The question is which of 8 crystals that contain phosphorus has an effective hole mass within 0.01 mₑ of 0.17 mₑ. LDA calculations in VASP are done for one candidate at a time. All structures used here had previously been relaxed with PBEsol.

For each candidate, the minimum direct gap is already known from earlier calculations and is shown in the table.

| candidate | structure | minimum direct gap (eV) |
|---|---|---|
| In5BP6 | Cm | 0.5 |
| Al3As2P | P3m1 | 2.0 |
| AlIn2AsP2 | P3m1 | 0.6 |
| GaIn6P7 | R3m | 0.4 |
| RuAsP | Pmn2_1 | 0.8 |
| Al5BP6 | Cm | 1.4 |
| AlGa2In2P5 | Imm2 | 1.1 |
| AlGa4InP6 | R3 | 1.2 |

For crystals that contain phosphorus, earlier results indicate that the effective hole mass is mostly larger when the minimum direct gap is larger. This rule guided the next choice.

The search begins with GaIn6P7, which gives 0.11 mₑ.

Too low a value calls for a larger minimum direct gap. The next candidate, In5BP6 with 0.5 eV, gives 0.17 mₑ.

The result matches the target of 0.17 mₑ, so this is the crystal sought. The search took two runs.